Using the unnamed code with PBEsol, we search for the share of Pt replaced by Ni that gives Pt (fcc) a lattice parameter a of 3.4765 Å, accepting any result within 0.0200 Å of this value. Within the present set of calculations, the setting can take only the values 0, 25, 75 and 100 %, and values in between are not accessible.

We begin at 25 %, where the calculation yields 3.8246 Å.

Since the value is too high and a single point cannot indicate which way to proceed, a second run at 100 % follows. It gives 3.4633 Å. This lies within the tolerance around the target of 3.4765 Å, so the search ends here after two runs.